The aim is to find the pressure at which Au (hcp) has a shortest interatomic distance of 2.828 Å, within 0.003 Å. Each run is a PBEsol calculation in the unnamed plane-wave code. Runs can only be done at -2, -1, 0, 0.3, 0.7, 1.5, 3, 5, 7.5 and 10 GPa.

The first run, at 0 GPa, gives 2.862 Å. The current result is too high, and pressure usually brings the atoms closer together. The search therefore continues with 3 GPa, which gives 2.848 Å.

A linear estimate from the last two runs points to about 7.29 GPa. The closest setting on offer is 7.5 GPa. It gives 2.828 Å. That lies within the tolerance around the target of 2.828 Å. The search stops here.